Matching a required effective electron mass within a set of crystals of four elements

This search looked for a crystal among 15 crystals of four elements whose effective electron mass was 0.62 mₑ to within 0.02 mₑ. Each candidate was calculated separately with MGGAC in VASP 6.6.1. The crystal structures had been relaxed with HSE06 before these calculations.

Earlier calculations had already given band gap for every candidate. These values are listed below.

| candidate | band gap (eV) |
|---|---|
| LaGa2Ag3O6 (C2/m) | 1.469 |
| MgGe2SeS2 (I4/mmm) | 0.850 |
| LaYSi2O7 (C2/m) | 5.603 |
| LiAl2AgTe4 (I-4) | 2.973 |
| LaYSi2O7 (C2/c) | 5.535 |
| LiAl2AgSe4 (I-4) | 3.342 |
| LiAl2AgS4 (I-4) | 3.644 |
| AlGa2Ag3S6 (P31m) | 1.947 |
| YSc2InN4 (P4mm) | 1.033 |
| Mg2CdHg2Te5 (C222_1) | 1.845 |
| Zn4SiGeO8 (I-4) | 3.147 |
| MgPb2SeS2 (I4/mmm) | 1.632 |
| Sc2AlInN4 (P4mm) | 0.886 |
| Na2BiSbO4 (C2) | 1.950 |
| Sc2GeSnO7 (Cm) | 4.707 |

Candidates were picked using a trend seen in earlier results for crystals of four elements, where those with a larger band gap mostly showed a larger effective electron mass.

The first calculation, for Sc2AlInN4, gave 0.33 mₑ. To bring the value up toward the target, Sc2GeSnO7 was taken next for its larger band gap of 4.707 eV. The result was 0.51 mₑ. The value was too low. The search moved to a larger band gap with LaYSi2O7 (C2/m) (5.603 eV), which gave 0.65 mₑ. A straight line through the last two results put the target at a band gap of about 5.411 eV. Of the remaining candidates, LaYSi2O7 (C2/c) came nearest, with 5.535 eV, and it gave 0.62 mₑ. Its result lay close enough to the target of 0.62 mₑ, so this was the crystal that was looked for.